Search over biaxial strain in its plane for a target minimum direct gap of Bi2Te2S (single layer)

The aim is to find the biaxial strain in its plane at which Bi2Te2S (single layer) has a minimum direct gap of 2.22 eV to within 0.01 eV. Each run is a PBE0@PBE calculation in GPAW 26.7.0. The calculations start from structures that had already been relaxed with PBE. Calculations are available only at 0, +1, +2 and +4 %.

The first run, at 0 %, gives 2.36 eV. Since the first run, at the extreme setting, came out too high, the search can only move in one direction. +2 % comes next and gives 2.22 eV. This meets the target within the tolerance, which ends the search.